# Search among crystals of two elements for a chosen effective hole mass

This entry searches 10 crystals of two elements for an effective hole mass of 0.58 mₑ, within 0.04 mₑ. Each candidate is calculated in turn with r2SCAN in Quantum ESPRESSO 7.5.

The table lists the minimum direct gap of each candidate, taken from earlier calculations.

| candidate | structure | minimum direct gap (eV) |
|---|---|---|
| RbBr | rock salt | 4.758 |
| KBr | rock salt | 4.948 |
| BeO | P4_2/mnm | 7.982 |
| CaBr2 | rutile | 5.032 |
| NaI | rock salt | 4.445 |
| AgCl | rock salt | 3.486 |
| NaBr | rock salt | 4.914 |
| KCl | rock salt | 5.745 |
| SrS | rock salt | 3.443 |
| CaS | rock salt | 3.720 |

Within crystals of two elements, the effective hole mass is mostly larger where the minimum direct gap is larger. Earlier results show this trend. It guides which candidate comes next. The search starts with NaI. The result is 0.86 mₑ. This is too high. A crystal with a smaller minimum direct gap is next: AgCl, with 3.486 eV. It gives 0.72 mₑ. Above the target. The search turns to SrS, whose minimum direct gap is 3.443 eV, a smaller value. Its result is 0.56 mₑ. This crystal is the one sought. The search ends.